The Fermi velocity of NiSi2 (fluorite) depends on the shear strain between [110] and [001]. The setting at which it reaches 6.872 ×10⁵ m/s, within 0.040 ×10⁵ m/s, is located here by calculations with optB88-vdW in VASP 6.6.1. The available settings are restricted to 0, +2.25, +4.5 and +6.75 %, and no intermediate values can be computed.

The search begins at 0 %, where the value obtained is 7.148 ×10⁵ m/s. The search began at a setting at the edge of the range, where the value proved too high. This leaves settings on a single side, of which +2.25 % comes next. Its result is 6.967 ×10⁵ m/s. Proceeding further in the same direction, the next run is made at +4.5 %. It gives 6.759 ×10⁵ m/s. The target of 6.872 ×10⁵ m/s lies between the results for the neighbouring settings +2.25 % and +4.5 %, but neither result is within the tolerance. The closer of the two is +2.25 %, with 6.967 ×10⁵ m/s. A straight line between the two results reaches the target at about +3.3 %.